The aim is to find which of 12 films with (010) faces that contain molybdenum has a surface energy of 3.029 J/m², to within 0.070 J/m². The surface energy is calculated for one candidate at a time with PET-OMAD-S in UPET. Each candidate's mean nearest-neighbour distance is already known from earlier work and is given in the table below.

| candidate | crystal structure | film | mean nearest-neighbour distance (Å) |
|---|---|---|---|
| TiAl6Mo(010) | C2/m | 5.7 Å | 2.631 |
| W4Mo(010) | Fmmm | 9.0 Å | 2.659 |
| WMoO4(010) | Cmmm | 10.5 Å | 1.944 |
| WMoSi4(010) | Cmmm | 15.6 Å | 2.560 |
| W3Mo2(010) | Fmmm | 6.7 Å | 2.668 |
| TiCoMo(010) | Ima2 | 5.8 Å | 2.404 |
| NbMo5(010) | Cmmm | 13.3 Å | 2.677 |
| TiMoSi2(010) | P2_1/m | 9.9 Å | 2.451 |
| TiMo2(010) | Fmmm | 6.9 Å | 2.656 |
| HfMoAs4(010) | Cm | 6.7 Å | 2.560 |
| WMoSi2Ge2(010) | Amm2 | 4.6 Å | 2.527 |
| Ti2TaMo3(010) | Cmmm | 9.2 Å | 2.656 |

For films with (010) faces that contain molybdenum, previous results suggest that the surface energy is mostly higher when the mean nearest-neighbour distance is larger, and the candidates are chosen with this in mind.

1. The first calculation, for TiCoMo(010), gives a surface energy of 2.723 J/m².
2. As the result is too low, the search moves to a larger mean nearest-neighbour distance, choosing WMoSi2Ge2(010) (2.527 Å). This gives 1.891 J/m².
3. For WMoSi2Ge2(010) the result moves away from the target, which shows that the mean nearest-neighbour distance does not decide everything. As the result is too low, the search moves to a larger mean nearest-neighbour distance, choosing NbMo5(010) (2.677 Å). This gives 3.038 J/m².

This is the crystal being sought, so the search ends here.